Which of the films that contain titanium has the surface energy we want?

There are 8 films that contain titanium to choose from, and the target is a surface energy of 0.930 J/m², within 0.040 J/m². Each candidate gets its own WC calculation in SIESTA 5.4.2. Previous calculations supply the mean nearest-neighbour distance for all of the candidates, collected here.

| candidate | crystal structure | film | mean nearest-neighbour distance (Å) |
|---|---|---|---|
| TiAl2(001) | I4_1/amd | 12.1 Å | 2.72 |
| TiWO4(100) | I-4m2 | 5.8 Å | 1.87 |
| TiMoN(110) | I4_1md | 7.4 Å | 1.99 |
| TiO2(100) | rutile | 11.6 Å | 1.88 |
| HfTiO4(100) | I-4m2 | 5.9 Å | 1.89 |
| Ti2O3(0001) | R-3c | 4.6 Å | 1.87 |
| TiPdSi2(010) | P2_1/m | 5.3 Å | 2.44 |
| TiSi(100) | Cmmm | 7.3 Å | 2.62 |

A useful pattern holds for films that contain titanium in earlier results: a larger mean nearest-neighbour distance mostly comes with a higher surface energy.

Starting with TiPdSi2(010), the calculation gives 1.652 J/m². Since the value is above the target, HfTiO4(100) follows, its mean nearest-neighbour distance of 1.89 Å being smaller. It returns 0.907 J/m². This is the crystal the search was looking for, found after two runs.